Maximum atomic spin moment of crystals of two elements: search for a target value

The task is to find which of 11 crystals of two elements has a maximum atomic spin moment of 3.1 μB, within 0.1 μB. The maximum atomic spin moment is calculated for one candidate at a time with PBE in ABINIT 10.8.3.

Values of density of states near the Fermi level for each candidate, from earlier calculations, are listed below.

```
candidate    structure  DOS within 0.2 eV of the Fermi level (states/eV per atom)
TiS        zinc blende                                                       1.35
CrPb         NiAs type                                                       0.75
CoCu              R-3m                                                       0.96
AlCo         NiAs type                                                       0.82
VFe          CsCl type                                                       1.16
VN         zinc blende                                                       1.13
CoRu         CsCl type                                                       1.73
Fe2Ni        CdI2 type                                                       0.95
LuNi5           P6/mmm                                                       0.98
CrSe          wurtzite                                                       0.72
CoAg              R-3m                                                       1.05
```

Earlier results show that maximum atomic spin moments of crystals of two elements mostly fall as their densities of states near the Fermi level rise. The choice of candidates follows this.

1. Starting with VN, the result is 0.9 μB.
2. The result falls short of the target. The next candidate has a lower density of states near the Fermi level: CrSe (0.72 states/eV per atom), which gives 3.4 μB.
3. Fitting a straight line to the last two points, the target corresponds to a density of states near the Fermi level near 0.77 states/eV per atom. CrPb, at 0.75 states/eV per atom, is the nearest candidate left and yields 3.1 μB.

With this result the target of 3.1 μB is met. This is the crystal sought.